The search here runs through 13 crystals of space group P-3m1, looking for a Debye temperature of 249 K within 10 K. Each candidate is calculated in turn with PBEsol, using SIESTA. For every candidate, the mean atomic mass is known in advance, as follows.

| candidate | mean atomic mass (u) |
|---|---|
| Cd2SnSe3 | 96.74 |
| CaMg2As2 | 47.71 |
| BaHg2P2 | 120.09 |
| AlIn2Sb3 | 103.65 |
| Cd2SnS3 | 73.28 |
| BaPb2P2 | 122.74 |
| SnPb2Se3 | 128.34 |
| Mg3Sb2 | 63.29 |
| SrAg2S2 | 73.50 |
| Y2O3 | 45.16 |
| Cs3As2Cl9 | 61.97 |
| TiMoN2 | 42.96 |
| Y2Se3 | 82.95 |

Guided by earlier results for crystals of space group P-3m1, the search relies on the finding that those with a higher mean atomic mass mostly show a lower Debye temperature.

The first candidate is TiMoN2, and its Debye temperature comes out as 867 K. Too high, then. Next is SnPb2Se3, whose mean atomic mass of 128.34 u is higher, and it yields 221 K. A linear estimate aims at a mean atomic mass of about 124.64 u, and BaPb2P2, at 122.74 u, is the nearest candidate remaining. It gives 173 K. Against expectation, BaPb2P2 lands further from the target. Clearly mean atomic mass alone does not decide the outcome, and the search continues. To bring the value up, a crystal with a lower mean atomic mass is chosen: BaHg2P2, at 120.09 u. It gives 201 K. Below the target, then. Next in line is AlIn2Sb3, chosen for its lower mean atomic mass of 103.65 u, and it gives 168 K. That result for AlIn2Sb3 does not fit the rule of thumb, showing that more than mean atomic mass is at play. More candidates remain to be tried. Since the value is below the target, Cd2SnSe3 follows, its mean atomic mass of 96.74 u being lower. It returns 247 K. This crystal fits, and the search ends here.